## Band gap across films that contain gallium: a screening study

Which of the 12 films that contain gallium reaches a band gap of 1.765 eV, within 0.080 eV? To answer this, PBEsol calculations in the unnamed code are run for one candidate at a time. For each candidate, the mean nearest-neighbour distance is already known from earlier calculations:

<table>
<tr><th>candidate</th><th>crystal structure</th><th>film</th><th>mean nearest-neighbour distance (Å)</th></tr>
<tr><td>AgGaS2(110)</td><td>I-42d</td><td>6.0 Å</td><td>2.2811</td></tr>
<tr><td>Ga3AlN4(010)</td><td>Cm</td><td>7.9 Å</td><td>1.8748</td></tr>
<tr><td>Al2Ga2SiO8(001)</td><td>C2/m</td><td>14.9 Å</td><td>1.7834</td></tr>
<tr><td>CeGaNi2As(100)</td><td>I4mm</td><td>6.1 Å</td><td>2.4270</td></tr>
<tr><td>Al2GaInSbAs3(010)</td><td>Cm</td><td>10.4 Å</td><td>2.4896</td></tr>
<tr><td>Ga3AlAs4(11-20)</td><td>R3m</td><td>10.0 Å</td><td>2.4362</td></tr>
<tr><td>Zn3Ga3Au2Hg(10-10)</td><td>–</td><td>12 Å, Hg at the surface</td><td>2.6597</td></tr>
<tr><td>ScGaO3(11-20)</td><td>R3c</td><td>5.2 Å</td><td>1.9270</td></tr>
<tr><td>Li3ZnGa2(010)</td><td>–</td><td>9 Å, Zn at the surface</td><td>2.6236</td></tr>
<tr><td>AlGaIn2Sb4(11-20)</td><td>P3m1</td><td>6.7 Å</td><td>2.7064</td></tr>
<tr><td>AlGa4InAs6(010)</td><td>Cm</td><td>18.2 Å</td><td>2.4543</td></tr>
<tr><td>AlGa4P5(11-20)</td><td>R3m</td><td>7.7 Å</td><td>2.3317</td></tr>
</table>

In earlier results for films that contain gallium, the band gap is mostly smaller where the mean nearest-neighbour distance is larger. This is used to choose the next candidate.

First in line is AlGaIn2Sb4(11-20), whose band gap is 0.531 eV.

Too low. Next comes AgGaS2(110), whose mean nearest-neighbour distance is smaller, at 2.2811 Å, and its result is 1.800 eV.

That value lies close enough to 1.765 eV, and this crystal ends the search after two runs.